For H4C8N (P-1), the pressure is varied until the calculated minimum direct gap equals 1.329 eV within 0.020 eV. All runs use r2SCAN+D3(BJ) in the unnamed plane-wave code. Calculations are available only at the following settings: 0, 2, 3 and 4 GPa.

A first calculation at 0 GPa yields 1.605 eV. The opening run was placed at the end of the range and returned a value above the target. This leaves candidate settings on one side only. The run at 2 GPa follows and yields 1.406 eV. A straight line through the last two runs reaches the target at about 2.8 GPa. The nearest available setting is 3 GPa, which gives 1.330 eV. The result is close enough to the target, and the search stops after three runs.